Take VO (rock salt). We change its biaxial strain in the (110) plane until the volume per atom is 9.311 Å³, within 0.010 Å³. The calculations are PBEsol, done in VASP. There are runs at -3, -1.5, 0, +1.5 and +3 %. Those are the only settings we can use.

First try: 0 %. That gives 9.198 Å³. Right now we are too low. From physics, stretching a crystal usually gives it more volume. So the next run should use +3 %. That run gives 9.308 Å³. This meets the target 9.311 Å³ within the tolerance. No more runs are needed.